For Ge3Sn3N8 (P-6), we look for the biaxial strain in the (0001) plane that gives an in-plane stress of 2.87 GPa, to within 0.60 GPa. Each run is a PET-MAD-S 1.6 calculation in UPET 0.3.1. We can carry out runs at -2.4, -1.2, +1.2 and +2.4 % and at no other settings.

The search opens with a run at +2.4 %, which gives 6.36 GPa. So far the value is too high. Physics gives a clear hint here: more stretching needs more tensile stress. Following that hint, we move to +1.2 % and obtain 3.09 GPa. The search is finished, since this value is close enough to 2.87 GPa. It took two runs.